The question is at which biaxial strain in the (001) plane the strain normal to the plane of C (diamond) comes to -0.52 %, within 0.05 %. It was answered by calculations with PBEsol using VASP. Calculations can be performed only at the following settings: -2, -1, +1 and +2 %.

The first run, at -2 %, gave 0.54 %. Because a crystal that is stretched in a plane usually gets thinner across it, a value that is too high indicates on which side the next setting should lie. Accordingly, +1 % was tried, with a result of -0.26 %. According to a straight line through the two latest results, the target lies at about +2.0 %. At +2 %, the nearest possible setting, -0.52 % was obtained. As this falls within the tolerance, no further settings were examined.